Tuning the pressure of HfO2 (fluorite) by varying the volume per atom

The task is to find the volume per atom at which HfO2 (fluorite) has a pressure of −10 GPa, within 1 GPa. For this, calculations are made with BLYP+D4 in VASP. Runs are restricted to a fixed set of settings, namely 10.929, 11.152, 11.375 and 11.821 Å³.

The first run is made at 11.821 Å³, and a value of −17 GPa is obtained.
A value that is too low has been obtained. As a smaller volume means a higher pressure, the next run is made at 11.375 Å³. This run yields −9 GPa.
The required accuracy has been reached, and the search is finished with two runs.
By interpolation between the runs, a value of exactly −10 GPa is expected at about 11.431 Å³.